We want to find the pressure at which the band gap of Ta2O5 (I4/mmm) comes to 2.13 eV, to within 0.01 eV, using SCAN calculations in VASP. The crystal structures were relaxed beforehand with PBE, a different method from the one used for these values. The calculations can be done at 0, 2.5, 5 and 10 GPa and at no other settings.

At 0 GPa, the starting point, the result is 2.02 eV. The first run already used the setting at the end of the range, and its value came out too low. Only settings on one side remain, so the next run used 5 GPa, which gave 2.13 eV. The value is within the tolerance, and we stopped the search at this point, after two runs in total.